**Finding the isotropic strain that gives HgTe (zinc blende) a chosen shortest interatomic distance**

We want to find the isotropic strain at which the shortest interatomic distance of HgTe (zinc blende) comes to 2.89 Å, to within 0.01 Å, and use r2SCAN calculations in the unnamed plane-wave code for this purpose. Runs exist for 0, +0.5, +1.5 and +2.5 % and for no other settings, so the question has to be answered on this grid.

At 0 %, the starting point, the result is 2.85 Å. As stretching the lattice lengthens the bonds, and the present value is too low, the search moves towards +1.5 %. With this setting we obtain 2.89 Å. This is within the tolerance of the target, so the search ends here.